Adjusting the band gap of ScInN2 (P4/mmm) by strain along [110] under uniaxial stress

The question for ScInN2 (P4/mmm) is at which strain along [110] under uniaxial stress its band gap reaches 0.668 eV, within 0.005 eV. We answer it with PBE calculations in FLEUR MaX-R8.1. The geometries entering these calculations come from an earlier relaxation with PBEsol. The calculations can only be run at the following settings: -3, -2, -1 and 0 %.

The search begins at 0 %, where the value is 0.631 eV.

Since the first run, made at the end of the range, gave a value that was too low, every setting that could raise it lies on the same side. We take −2 % next and find 0.683 eV.

The linear estimate from the last two runs is about −1.4 %. The nearest available setting is −1 %, and there the value is 0.656 eV.

Since −2 % and −1 % are adjacent settings and the target of 0.668 eV lies between their results, the search cannot be refined any further. Neither result is within the tolerance. We report −1 % as the closer one, with 0.656 eV. Drawing a straight line between the two results, the target would be reached at about −1.4 %.